The aim is to find the share of Cd replaced by Zn at which CdO (rock salt) has a volume per atom of 10.11 Å³, to within 0.20 Å³. The runs use PBE in the unnamed code. Calculations can be done at 0, 25, 50, 75 and 100 % and at no other setting.

The first run, at 75 %, gives 11.16 Å³.

That is too high. One run alone does not tell which way to go, so the next is at 100 %. It gives 10.15 Å³. Close enough to the target of 10.11 Å³. The search ends after two runs.